The question is which of 10 oxygen vacancies has a defect formation energy of 4.4 eV, within 0.2 eV. I calculated candidates one at a time using PBEsol in the unnamed code.

The table below gives the maximum shift of a host atom of each candidate, taken from earlier calculations.

```json
[
  {"candidate": "K3NbO8", "crystal structure": "I-42m", "defect": "O vacancy (5-fold site), cell of 23 atoms", "max. shift of a host atom (Å)": 0.619},
  {"candidate": "TaVAl2O8", "crystal structure": "Cm", "defect": "O vacancy (site 7 of 8), cell of 35 atoms", "max. shift of a host atom (Å)": 0.306},
  {"candidate": "AuO", "crystal structure": "C2/c", "defect": "O vacancy, cell of 31 atoms", "max. shift of a host atom (Å)": 0.560},
  {"candidate": "FeAl2O4", "crystal structure": "spinel", "defect": "O vacancy, cell of 27 atoms", "max. shift of a host atom (Å)": 0.377},
  {"candidate": "MoO3", "crystal structure": "P2_1/c", "defect": "O vacancy (site 2 of 6), cell of 31 atoms", "max. shift of a host atom (Å)": 0.478},
  {"candidate": "KClO3", "crystal structure": "P2_1/m", "defect": "O vacancy (2-fold site), cell of 39 atoms", "max. shift of a host atom (Å)": 0.209},
  {"candidate": "Y2Hf2O7", "crystal structure": "C2/m", "defect": "O vacancy (4-fold site), cell of 32 atoms", "max. shift of a host atom (Å)": 0.152},
  {"candidate": "Ba6Bi3O2", "crystal structure": "I4/mmm", "defect": "O vacancy, cell of 32 atoms", "max. shift of a host atom (Å)": 0.358},
  {"candidate": "In2O3", "crystal structure": "Ia-3", "defect": "O vacancy, cell of 39 atoms", "max. shift of a host atom (Å)": 0.101},
  {"candidate": "Sc2SeO2", "crystal structure": "I4/mmm", "defect": "O vacancy, cell of 24 atoms", "max. shift of a host atom (Å)": 0.096}
]
```

For oxygen vacancies, earlier results point to a pattern: a larger maximum shift of a host atom usually comes with a lower defect formation energy. That is what I went by here.

For the O vacancy in Ba6Bi3O2, the first one I calculated, the defect formation energy is 3.9 eV. That is too low, so next is a crystal with a smaller maximum shift of a host atom: the O vacancy in TaVAl2O8, with 0.306 Å. It gives 4.4 eV. This is the crystal I was looking for, so the search ends here.